We look for a crystal among 15 crystals of space group P4/mmm whose shear modulus is 61.55 GPa, within 3.00 GPa. The shear modulus is calculated with MACE-MPA-0, using MACE, for one candidate after the other.

We start from the volume per atom of each candidate, which earlier calculations have already provided:

```
candidate   volume per atom (Å³)
NiPdSi4                    14.98
Fe3Pd4Pt                   14.49
Ba2SrZr3O9                 15.20
HfTaC2                     11.79
LaTiAl2O6                  10.36
Mg2ZnPd                    16.74
Mn2ZnFeC                   11.49
CaTi2SnO6                  11.99
LaAl2BiO6                  11.08
Ta5Mo3                     17.17
Mn3Cu5Ag2                  14.02
YPbPO                      20.42
Sr2NbRuO6                  13.18
FeCo6Pt                    11.77
LaV2AgO6                   11.90
```

Earlier results for crystals of space group P4/mmm show that those with a larger volume per atom mostly have a lower shear modulus. We use this to guide the choice of the next candidate.

The search starts with Mn2ZnFeC, which gives 88.43 GPa. That is too high. Moving to a larger volume per atom, we take Sr2NbRuO6, whose volume per atom is 13.18 Å³. Its result is 64.02 GPa. With a result this close to 61.55 GPa, this crystal is the answer, found after two runs.